Progress on adjusting biaxial strain in the (0001) plane to bring the volume per atom of Al2GaInO6 (R3) to a target value

The question for Al2GaInO6 (R3) is at which biaxial strain in the (0001) plane its volume per atom reaches 9.917 Å³, within 0.020 Å³. We answer it with SevenNet-l3i5+D3(BJ) calculations in SevenNet 0.13.0. We can run the calculation at -1, 0, +1 and +2 %, but not at settings between these values.

The search begins at +2 %, with a result of 10.178 Å³.

Our current value was too high. Physics helps here: stretching a crystal usually gives it more volume. That fixes the side of the next setting, 0 %, and the run there gave 9.918 Å³. The value is within the tolerance, and we stopped the search at this point, after two runs in total.